TaTe2 (single layer): adjusting biaxial strain in its plane to reach a target density of states near the Fermi level

We look for the biaxial strain in its plane that brings the density of states near the Fermi level of TaTe2 (single layer) to 0.92 states/eV per atom, within 0.01 states/eV per atom, calculating each setting with PBE in ABINIT 10.8.3. The geometries were taken from an earlier relaxation with LDA. We can only run the calculations at 0, +1.5, +3 and +4.5 %.

Run one is at 0 %. It gives 1.00 states/eV per atom. The value from the first run, made at the extreme setting, is too high. With only one direction left, we take +1.5 % next. The result is 0.92 states/eV per atom. That is within the tolerance, and the search ends after two runs.